A screen of crystals that contain lead for a chosen effective electron mass

To find which of 13 crystals that contain lead reaches an effective electron mass of 0.33 mₑ within 0.02 mₑ, the candidates are calculated in turn with PBE in GPAW. Earlier calculations provide the minimum direct gap for every candidate, as shown in the following table.

| candidate | minimum direct gap (eV) |
|---|---|
| WMoPb2O8 (I-4) | 3.0 |
| Si5PbN8 (Pm) | 1.7 |
| LiPbIO (C2/m) | 2.5 |
| Pb6Se5S (Cm) | 1.2 |
| HfGePb2N4 (Cm) | 2.4 |
| Zr2SiPbO8 (I-4) | 2.1 |
| Ag2GePbSe4 (I-4) | 1.0 |
| ZnPbS2 (R3m) | 1.7 |
| SrHf2PbO6 (I4mm) | 3.6 |
| GePb2O6 (C222) | 0.8 |
| ZnPbTe2 (P6_3mc) | 0.9 |
| Sr2HfPbO6 (Pmm2) | 1.2 |
| MgPb2SeS2 (Imm2) | 1.1 |

For crystals that contain lead, earlier results indicate that the effective electron mass is mostly larger where the minimum direct gap is larger. The search uses this to decide which candidate to try. The first candidate is SrHf2PbO6, with a calculated effective electron mass of 0.42 mₑ. The result is above the target. The search therefore moves to a crystal with a smaller minimum direct gap, WMoPb2O8 (3.0 eV), which gives 1.16 mₑ. The value for WMoPb2O8 went in the wrong direction, despite what the minimum direct gap suggested. The minimum direct gap alone does not fix the result, so the search carries on. To bring the value down, the next candidate should have a smaller minimum direct gap. The choice is GePb2O6, at 0.8 eV, which gives 0.34 mₑ. This crystal is the one that was looked for, so the search ends here.